Search log for Rb2PtS2 (Immm): which biaxial strain in the (001) plane gives a density of 5.473 g/cm³, with a tolerance of 0.020 g/cm³? Each point is a PBE calculation in GPAW 26.7.0. Of all possible settings, only -3, -1.5, 0, +1.5 and +3 % can be used in a run.

First run at 0 %: 5.242 g/cm³. With the value too low and the fact that stretching a crystal usually lowers its density, -1.5 % is the next setting to run. It yields 5.359 g/cm³.

The target should fall at about -3.0 %, going by a straight line through the last two runs. -3 % is the nearest available choice and gives 5.476 g/cm³. This meets the tolerance. Search finished.